The aim is to find the strain along [010] under uniaxial stress at which the uniaxial stress of Si3Ge2SnN8 (Pm) reaches 3.23 GPa, within 0.70 GPa. Calculations with PET-OMat-S in UPET answer this. Runs could be carried out at -2, -1, +1 and +2 % and at no other setting.

The initial setting is -1 %. It gives -3.67 GPa. The last result was too low. The correction follows from the fact that more stretching needs more tensile stress. The next run was made at +1 %. This gave 3.57 GPa. The result meets the target of 3.23 GPa within the tolerance. No further run is needed, and the search ends after two runs. Between the runs, the value 3.23 GPa is crossed at about +0.91 %, according to interpolation.